Among 11 crystals of space group Pmn2_1, one is to be found whose density of states near the Fermi level equals 0.293 states/eV per atom within a tolerance of 0.020 states/eV per atom. The candidates are calculated one after another, with LDA in FLEUR. The calculations were performed on structures previously relaxed with PBEsol. Values of mean atomic mass, already available for all candidates, are listed here.

```
candidate,mean atomic mass (u)
CuAg2Sn,99
ZrNiSi2,52
Pd2SiGe,78
TiNiGe2,63
ZnCuSi2,46
Pt2SiGe,123
TiPtSi2,75
TiAl2Pt,74
FeCoB2,34
Ru2SiGe,76
Cu2AgSn,88
```

Earlier results for crystals of space group Pmn2_1 show that those with a higher mean atomic mass mostly have a lower density of states near the Fermi level. This is used to guide the choice of the next candidate.

Ru2SiGe is calculated first. The result is 0.706 states/eV per atom.

This is too high, so a crystal with a higher mean atomic mass is taken next: CuAg2Sn, whose mean atomic mass is 99 u. It gives 0.260 states/eV per atom.

A straight-line estimate gives a mean atomic mass of approximately 97 u for the target. Of the candidates left, Cu2AgSn lies nearest, at 88 u, and a value of 0.288 states/eV per atom is found.

The search is concluded here, as this crystal gives the required value.